The share of I replaced by Br at which the volume per atom of CsSnI3 (cubic perovskite) reaches 45.87 Å³, within 0.40 Å³, is sought. It is determined by calculations with r2SCAN in GPAW. The available settings are restricted to 0, 33.3, 66.7 and 100 %.

Starting at 100 %, the calculation yields 39.83 Å³.

At the outermost setting used in the first run, the value came out too low, which leaves only the settings on one side. Of these, 66.7 % is taken next and gives 42.76 Å³.

A linear estimate from the last two results places the target near 31 %. The closest setting available is 33.3 %, which yields 45.65 Å³.

With this result inside the tolerance, the search is complete after three runs.